### Searching films that contain ruthenium for a wanted work function

Among 11 films that contain ruthenium, which one reaches a work function of 4.91 eV, within 0.06 eV? We calculate the work function with LDA in SIESTA, candidate by candidate.

Earlier calculations give the mean nearest-neighbour distance of each candidate. The table lists these values.

```
candidate	crystal structure	film	mean nearest-neighbour distance (Å)
FeRu(110)	–	8 Å, Ru at the surface	2.466
Fe2RuOs(110)	–	8 Å, Os at the surface	2.497
RuO2(100)	–	9 Å, O at the surface	1.905
TiRu(110)	–	9 Å, Ru at the surface	2.560
Al4CuRu(100)	I422	9.0 Å	2.490
IrRuO4(100)	P-42_1m	8.9 Å	1.916
Ti2IrRu(110)	–	9 Å, Ir at the surface	2.572
Ti2NiRu(110)	–	9 Å, Ni at the surface	2.494
Ru2SO3(100)	–	9 Å, S at the surface	1.963
RhRu2(0001)	CdI2 type	13.2 Å	2.610
Ru2SeO3(100)	–	9 Å, Se at the surface	1.995
```

Among films that contain ruthenium, a larger mean nearest-neighbour distance mostly goes with a smaller work function. Earlier results show this. It guides which candidate to try next.

Starting with IrRuO4(100), we obtain 5.85 eV. Too high. The next choice is FeRu(110), whose mean nearest-neighbour distance is larger, at 2.466 Å. Its result is 4.83 eV. Below the target, so we move to a smaller mean nearest-neighbour distance. Ru2SeO3(100) (1.995 Å) yields 5.32 eV. The search ends here without a match. From the results so far and the rule that guided the search, the wanted crystal should have a mean nearest-neighbour distance between 1.995 Å and 2.466 Å. None of the untried candidates has a mean nearest-neighbour distance in that range. The closest result was that of FeRu(110), at 4.83 eV.